Among 13 crystals that contain cadmium, one was sought with an effective hole mass of 0.426 mₑ, within 0.050 mₑ. The mBJ calculations, run in VASP, took one candidate at a time. The calculations started from structures that had already been relaxed with r2SCAN.

The band gap of the candidates had been calculated before, and the values appear in the table below.

```
candidate       structure  band gap (eV)
Cd4TeSeS2              Pm          1.540
Mg4CdS5               R3m          3.639
MgZnCd2S4            P3m1          2.969
Ga2CdSe4              I-4          2.553
Cd5TeSe4            I-4m2          1.662
CdS              wurtzite          2.692
MgZn2CdO4              C2          2.649
MgZn3Cd4O8             P1          1.917
Zn3CdO4                Pm          2.079
BeCdGe2As4            I-4          0.937
Mg2Zn2CdO5            R3m          1.980
InCdAsS               R3m          1.196
Zn3CdSi2Ge2O12         P1          4.236
```

Among crystals that contain cadmium, a larger band gap had mostly gone together with a larger effective hole mass in earlier results. The search made use of this. The first candidate was Ga2CdSe4, with an effective hole mass of 0.503 mₑ. The value was too high, pointing to a smaller band gap. The next candidate, Zn3CdO4 with 2.079 eV, gave 0.982 mₑ. Zn3CdO4 went against the rule of thumb and moved the result away from the target. Other factors besides the band gap were at work, and the search continued. With the result too high, the next pick was InCdAsS, whose band gap was smaller at 1.196 eV. It gave 0.223 mₑ. The last two points, on a straight line, placed the target at a band gap of about 1.432 eV. Among those left, Cd4TeSeS2 with 1.540 eV came closest. Its result was 0.459 mₑ. Cd4TeSeS2 gave 0.459 mₑ, close enough to 0.426 mₑ. In all, four runs were needed.